**Finding the pressure that gives MoTeO6 (P4/mbm) a chosen change in volume per atom**

Which pressure gives MoTeO6 (P4/mbm) a change in volume per atom of -8.76 %, within 0.40 %? We find out by calculation with PBEsol in GPAW. Runs are available only at 5, 10, 15 and 20 GPa.

The search starts at 20 GPa, which gives -10.83 %.

The first run used an extreme setting. Its value is too low. Only settings on one side remain. The next run uses 15 GPa. It gives -8.85 %. The result is close enough to -8.76 %. The search is complete after two runs.